This section searches 12 crystals that contain aluminium for a Young's modulus of 42 GPa, with a tolerance of 10 GPa. The Young's modulus of each candidate is computed in turn with UPET at the PET-OMat-S level.

Values of the formation energy from earlier calculations are available for the candidates and are summarised below.

| candidate | formation energy (eV/atom) |
|---|---|
| Al2In3As2P3 (Cm) | -0.355 |
| AlGa2In3Te6 (Cm) | -0.262 |
| KLaAl8 (C2/m) | -0.156 |
| AlGa5Bi6 (Cm) | 0.059 |
| MnAlFe2 (Heusler) | -0.205 |
| BaAl9FeNi (P-6m2) | -0.372 |
| AlGaInSb3 (Imm2) | -0.121 |
| Hf3Ti3Al6C10 (P-3m1) | -0.564 |
| ScAl2In3N6 (P2/m) | -0.449 |
| Sc2Ta2Al3 (P6/mmm) | -0.315 |
| YSc4Al2N7 (Cm) | -1.623 |
| AlFe2Sn (P-3m1) | 0.010 |

Among crystals that contain aluminium, a higher formation energy has mostly gone together with a lower Young's modulus in earlier results, and the choice was made accordingly.

The first candidate is Sc2Ta2Al3, with a Young's modulus of 191 GPa. The result is too high, so a crystal with a higher formation energy is chosen next: AlGa5Bi6, with 0.059 eV/atom. It gives 49 GPa. AlGa5Bi6 gives 49 GPa and meets the target after two runs.